Among 9 crystals that contain tantalum, which one has a formation energy of -0.644 eV/atom (within 0.100 eV/atom)? We compute candidates singly with MACE-MPA-0 in MACE. The table below lists the mean nearest-neighbour distance for each candidate, taken from earlier calculations.

```
candidate	mean nearest-neighbour distance (Å)
TaW2Mo3C6 (P3m1)	2.191
TaNbAg2O6 (C2/c)	2.072
BaSrScTaO6 (P4/nmm)	2.190
TaNbCo4 (R-3m)	2.518
TiTa3 (Cmmm)	2.836
Ca2ZrTaO6 (P4/mmm)	2.187
HfTa2SiC2 (P3m1)	2.298
HfTa3W2N6 (Pmm2)	2.187
TaNbC2 (P4/nmm)	2.225
```

Earlier results for crystals that contain tantalum show that those with a larger mean nearest-neighbour distance mostly have a higher formation energy. We use this to guide the choice. We start with Ca2ZrTaO6, which gives -3.069 eV/atom. Too low, so we turn to a larger mean nearest-neighbour distance and pick TaNbCo4 (2.518 Å). The result is -0.192 eV/atom. That is too high, so we take a crystal with a smaller mean nearest-neighbour distance: HfTa2SiC2, with 2.298 Å. It gives -0.607 eV/atom. With this the target -0.644 eV/atom is reached, and this crystal is our answer. The search uses three runs.